# Setting the density of states near the Fermi level of In (I4/mmm) through adjustment of the share of In replaced by Ga

This section determines, by r2SCAN-L calculations in VASP 6.6.1, the share of In replaced by Ga that brings the density of states near the Fermi level of In (I4/mmm) to 0.402 states/eV per atom with a tolerance of 0.004 states/eV per atom. Only the settings 0, 37.5, 87.5 and 100 % are available for these runs.

The first run, at 100 %, gives 0.390 states/eV per atom.

Next is 37.5 %, which gives 0.447 states/eV per atom. It was chosen because the first run, at an extreme of the range, gave a value below the target, so only one side of the range was left to search.

The last two points, joined by a straight line, meet the target at around 87 %. Taking the nearest available setting, 87.5 %, the result is 0.405 states/eV per atom.

This is within tolerance of the target, so the search ends here.